GaN (zinc blende): adjusting pressure to reach a chosen density

At which pressure does the density of GaN (zinc blende) come to 5.849 g/cm³, within 0.007 g/cm³? We answer this with PBE runs in SIESTA. The only settings we can calculate are 0, 1.5, 3 and 4.5 GPa.

Starting point 1.5 GPa. Result: 5.900 g/cm³.

The value so far is too high. Since pressure raises the density, the next run moves to 0 GPa, which gives 5.846 g/cm³.

That is within the tolerance. The search takes two runs in total.

For exactly 5.849 g/cm³, interpolation between runs suggests about 0.08 GPa.